The question addressed here is which pressure brings the density of HfTiO4 (P-4m2) to 8.467 g/cm³, to within 0.020 g/cm³, and it is answered by a series of LDA calculations with VASP. The setup permits computations at 0, 3, 6, 9 and 12 GPa, and no further settings are included in the series.

Starting at 3 GPa, we obtain 8.179 g/cm³. As the current result is too low and pressure raises the density, the search continues on the side this indicates, with 6 GPa. That run gives 8.284 g/cm³. Fitting a straight line to the last two results suggests a setting of about 11.2 GPa. The run at 12 GPa, which is closest to this estimate, gives 8.477 g/cm³. That is close enough to the target, so the search stops at this point, having taken three runs.